One at a time, 13 crystals of two elements are calculated with HSE06 in the unnamed code until one shows a band gap of 5.55 eV, within 0.20 eV.

Listed below is the mean atomic mass of every candidate, which is known in advance.

```
candidate    structure  mean atomic mass (u)
KI         zinc blende                 83.00
PbSe              Cmcm                143.09
KCl        zinc blende                 37.27
PbTe          P6_3/mmc                167.40
Ga2O3            P-3m1                 37.49
CdS              Fm-3m                 72.23
SnS          rock salt                 75.38
KBr        zinc blende                 59.50
InI               Cmcm                120.86
HfO2          fluorite                 70.16
BP         zinc blende                 20.89
AlP        zinc blende                 28.98
BaTe         CsCl type                132.47
```

Since earlier results for crystals of two elements show a higher mean atomic mass mostly going with a smaller band gap, the candidates are chosen accordingly.

Calculated first, PbTe gives 1.56 eV. Next, because the value is too low, comes HfO2, whose mean atomic mass of 70.16 u is lower. Its result is 5.41 eV. Since this is within the tolerance of the target value, this crystal is the one that was looked for, found after two runs.